The task was to determine the strain along [001] under uniaxial stress that brings the uniaxial stress of ZrHf3O8 (Pmm2) to 1.75 GPa within 0.30 GPa. I used PET-MAD-S 1.6 in UPET 0.3.1 for this. Only the settings -1, -0.5, +0.5 and +1 % can be run, and no values in between.

I began at -0.5 %, which gave -1.48 GPa.

With the result too low, I relied on the fact that more stretching needs more tensile stress. That points towards +1 %, which gave 2.97 GPa.

On a straight line through the two latest runs, the target falls at about +0.59 %. The run at +0.5 %, the closest available, gave 1.55 GPa.

With this result the target is met within the tolerance, after three runs.

The runs described above are listed below in the order in which they were made.

| strain (%) | uniaxial stress (GPa) |
|---|---|
| -0.5 | -1.48 |
| 1 | 2.97 |
| 0.5 | 1.55 |